Finding the right strain along [001] under uniaxial stress for a chosen band gap in LiZnP (half-Heusler)

We want the strain along [001] under uniaxial stress at which LiZnP (half-Heusler) has a band gap of 1.206 eV, to within 0.008 eV, and we find it with rev-vdW-DF2 calculations in CP2K 2026.2. Only -1.5, -1, -0.5 and 0 % are available as settings for the runs.

The search opens at 0 %, with a result of 1.303 eV.

The opening run sat at one end of the range of settings, and its value was too high. With only one direction left to explore, we move to -1 %, which produces 1.202 eV. This meets the target of 1.206 eV within the tolerance, so no further runs are needed. In all, the search took two runs.